Problem: among 12 crystals of space group I4mm that contain silicon, find one with a bulk modulus within 5.00 GPa of 185.59 GPa. Method: PBEsol, in the unnamed plane-wave code, calculating one candidate after another.

For each candidate, the formation energy is available from earlier calculations, as listed here.

```
candidate	formation energy (eV/atom)
WSiGe	-0.2154
Ta2V2Si4As3P	-0.5625
MoSiGe	-0.3996
Nb2V2Si4As3P	-0.6077
Zr3HfSi4Se2S2	-1.2260
VSiGe	-0.3466
ZrHf3Si4Se2S2	-1.1779
HfWSi	-0.2618
BaAuSi2Ge	-0.4693
ScIrSi3	-0.6843
BaPdSiGe2	-0.6196
Ti2V2Si4As3P	-0.6313
```

For crystals of space group I4mm that contain silicon, earlier results suggest that the bulk modulus tends to be higher when the formation energy is higher. We let this guide the search. Our first choice is Zr3HfSi4Se2S2, which gives 123.41 GPa. The value falls short, which points to a crystal with a higher formation energy. For ScIrSi3 (formation energy -0.6843 eV/atom) the calculation yields 138.67 GPa. This is too low, so we turn to a crystal with a higher formation energy: VSiGe, with -0.3466 eV/atom. It gives 164.27 GPa. We are below the target, so we move to WSiGe, with a higher formation energy of -0.2154 eV/atom. Its result is 210.75 GPa. The linear estimate from the last two results is a formation energy of about -0.2864 eV/atom. We take HfWSi, whose formation energy of -0.2618 eV/atom is nearest, and obtain 188.74 GPa. We have found the crystal we were looking for, which ends the search.